Which strain along [100] under uniaxial stress brings the volume per atom of Hf2CoNi3Si4 (C222) to 13.04 Å³, within 0.01 Å³? Calculations with PBEsol, done in VASP, settle this. The available settings are -3, -2, -1 and 0 %. No other setting can be run.

Run 1 is at 0 %. It gives 13.16 Å³.

The value is too high. We know that stretching a crystal usually gives it more volume. So we move to -1 %. The result is 13.10 Å³.

The last two runs define a straight line. It meets the target near -2.0 %. The closest setting is -2 %, which gives 13.04 Å³.

The result is close enough to the target. No further run is needed.